## Locating the biaxial strain in the (0001) plane at which NbSiC2 (P3m1) reaches a set in-plane stress

We want the biaxial strain in the (0001) plane at which NbSiC2 (P3m1) has an in-plane stress of -5.59 GPa, to within 0.50 GPa. The runs use PET-OMat-S in UPET 0.3.1. The available settings are -1.6, -0.8, +0.8 and +1.6 %. There are no runs at any other setting.

The first run is at +0.8 % and gives 2.69 GPa. We know that more stretching needs more tensile stress. With the current value too high, that points to -0.8 %, and the run there gives -2.72 GPa. On a straight line through the last two results, the target sits at about -1.65 %. At -1.6 %, the nearest setting, we get -5.63 GPa. This lies within the tolerance of the target, and the search is done.